The task is to find which of 11 crystals that contain molybdenum has a minimum direct gap of 1.07 eV, within 0.03 eV. The minimum direct gap is calculated for one candidate at a time with rev-vdW-DF2 in CP2K.

Earlier calculations give the following values of volume per atom for the candidates.

```
candidate        volume per atom (Å³)
WMo3Te8 (Pmm2)                  26.44
W3MoTe8 (Imm2)                  26.54
MoSeS (P6_3mc)                  19.45
MoSe2 (R3m)                     20.87
W3MoO8 (P-6m2)                  11.35
WMoTe4 (Pmma)                   26.54
MoTeS (R3m)                     21.64
WMoTe2S2 (Cm)                   22.67
W2Mo2SeS7 (Cm)                  18.30
WMoSe2S2 (P3m1)                 19.31
W2Mo2Te7Se (Pm)                 26.09
```

For crystals that contain molybdenum, earlier results indicate that the minimum direct gap is mostly smaller where the volume per atom is larger. This trend is used to select the next candidate. The first candidate is WMoTe4, with a calculated minimum direct gap of 0.88 eV. The result is too low. The next candidate therefore has a smaller volume per atom: WMoTe2S2, at 22.67 Å³, which gives 1.08 eV. This meets the target within the tolerance, and the crystal sought is thus identified.